## Matching a required change in volume per atom within a set of gold-doped crystals that contain silicon

The task is to pick out, from 10 gold-doped crystals that contain silicon, a crystal whose change in volume per atom is 0.80 % within 0.10 %. Candidates are run one after another with MACE-MPA-0 in MACE.

Previously calculated distance to the site's neighbours per candidate:

```json
[
  {"candidate": "Pt2Si", "crystal structure": "P31m", "defect": "Au-doped, cell of 27 atoms", "mean distance to neighbours (Å)": 2.87},
  {"candidate": "CoSi", "crystal structure": "P2_13", "defect": "Au-doped, cell of 32 atoms", "mean distance to neighbours (Å)": 2.63},
  {"candidate": "PdPt3Si4", "crystal structure": "Pm", "defect": "Au-doped, cell of 32 atoms", "mean distance to neighbours (Å)": 2.72},
  {"candidate": "TiPtSi2", "crystal structure": "Pm", "defect": "Au-doped, cell of 32 atoms", "mean distance to neighbours (Å)": 2.74},
  {"candidate": "YRh2Si2", "crystal structure": "I4/mmm", "defect": "Au-doped, cell of 25 atoms", "mean distance to neighbours (Å)": 2.53},
  {"candidate": "Co3NiSi8", "crystal structure": "Cmmm", "defect": "Au-doped, cell of 24 atoms", "mean distance to neighbours (Å)": 2.54},
  {"candidate": "MgHfSi2O7", "crystal structure": "C2", "defect": "Au-doped, cell of 44 atoms", "mean distance to neighbours (Å)": 2.50},
  {"candidate": "Pt2Si3", "crystal structure": "P6_3/mmc", "defect": "Au-doped, cell of 40 atoms", "mean distance to neighbours (Å)": 2.60},
  {"candidate": "Zr2Pt2SiGe", "crystal structure": "R3m", "defect": "Au-doped, cell of 24 atoms", "mean distance to neighbours (Å)": 2.70},
  {"candidate": "Co3PtSi4", "crystal structure": "Amm2", "defect": "Au-doped, cell of 32 atoms", "mean distance to neighbours (Å)": 2.72}
]
```

For gold-doped crystals that contain silicon, a larger distance to the site's neighbours has mostly gone with a smaller change in volume per atom in earlier results. This guides the choice here. Began with Au-doped Pt2Si and got 0.51 %. That is below the target. Moved to a smaller distance to the site's neighbours with Au-doped TiPtSi2, at 2.74 Å. Result: 0.48 %. This went the wrong way. Au-doped TiPtSi2 does not follow the rule, so there is more to it than the distance to the site's neighbours. Search continues. Since the last result is too low, tried Au-doped PdPt3Si4 (a smaller distance to the site's neighbours, 2.72 Å) and got 0.80 %. This crystal meets the target of 0.80 %. Search ended after three runs.